# Tuning the electron affinity of SnO (Pmn2_1) by number of layers

Goal: find the number of layers that brings the electron affinity of SnO (Pmn2_1) to 2.80 eV, give or take 0.03 eV. Method: PBE+D3(BJ), code: VASP 6.6.1. Only 1, 2, 3 and 4 layers are available as settings for a run.

At 3 layers the result is 3.29 eV. Too high, but one point says nothing about the direction. A second run at 1 layer gives 2.82 eV. That meets the target: at 1 layer the result is 2.82 eV, after two runs in total.